Finding the pressure that gives Na4SiGeO6 (Cm) a chosen density

PBE calculations in the unnamed code are used to find the pressure at which the density of Na4SiGeO6 (Cm) equals 3.26 g/cm³ to within 0.02 g/cm³. Runs are available at 0, 3, 6 and 9 GPa and at no other settings.

At 0 GPa, the starting point, the calculation yields 2.88 g/cm³. The value obtained so far is too low. Since pressure raises the density, the next run uses 3 GPa, which gives 3.02 g/cm³. From the last two results, a linear estimate places the target at roughly 8.1 GPa. The run at 9 GPa, the nearest available setting, yields 3.25 g/cm³. With this result inside the tolerance, we stop after three runs.